# Adjusting the thickness of a film with (001) faces until MgZn2O3 (Immm) has the wanted band gap

At what thickness of a film with (001) faces does MgZn2O3 (Immm) reach a band gap of 0.946 eV, to within 0.030 eV? I run PBEsol calculations in VASP to answer that. The available runs cover 4.5, 9, 13.5 and 18 Å, with nothing in between.

My first run is at 9 Å. It gives 0.767 eV. That is too low, and one run does not tell me which way to go, so I make a second run at 13.5 Å. It gives 0.876 eV. The last step goes the right way but not far enough, so I move on to 18 Å. It gives 0.948 eV. That is within the tolerance, and the search stops here.